To find out at which pressure the lattice parameter a of Ba2NbSnO6 (P4/mmm) equals 4.136 Å within 0.008 Å, a series of PBE runs was made in VASP. Runs exist for 0, 5, 10 and 15 GPa and for no other settings.

The first run, at 0 GPa, gives 4.193 Å. So far the result is too high. We know that pressure usually shortens the lattice parameters, so the search moves to 5 GPa. That run gives 4.141 Å. That result is within the tolerance, which ends the search.